To find which of 13 crystals that contain hafnium reaches a formation energy of -1.210 eV/atom (within 0.100 eV/atom), I ran PBEsol in GPAW 26.7.0 on one candidate after another.

For each candidate, the volume per atom is known from earlier calculations and is shown below.

| candidate | structure | volume per atom (Å³) |
|---|---|---|
| ZrHfS4 | Pc | 19.3 |
| ZrHfTiGeO8 | I-4 | 10.5 |
| HfMoN2 | P-6 | 11.3 |
| ZrHfIn2 | P2_1/m | 22.1 |
| ZrHf2TiO8 | P2/m | 12.0 |
| HfW3Si6Ge2 | Cm | 14.3 |
| ZrHfAlPt | F-43m | 17.6 |
| HfTiSiGeO8 | I-4m2 | 10.9 |
| ZrHfSiGe | P2_1/m | 17.5 |
| HfSn3O8 | Cm | 14.2 |
| Zr2HfSnO8 | C222 | 14.0 |
| HfSiS | P4/nmm | 16.3 |
| HfTiGe2 | Pmma | 17.0 |

For crystals that contain hafnium, earlier results show that those with a larger volume per atom mostly have a higher formation energy, so I used that to guide the choice.

1. For ZrHfAlPt, my first candidate, the formation energy is -0.374 eV/atom.
2. This is too high, so a crystal with a smaller volume per atom is next: HfW3Si6Ge2, with 14.3 Å³. It gives -0.342 eV/atom.
3. That result for HfW3Si6Ge2 goes against the trend, so the volume per atom alone doesn't decide it. I continued from this point. Since the value is too high, the next choice is HfMoN2, whose volume per atom is smaller at 11.3 Å³. The result is -1.177 eV/atom.

This is the one, and the search ends here.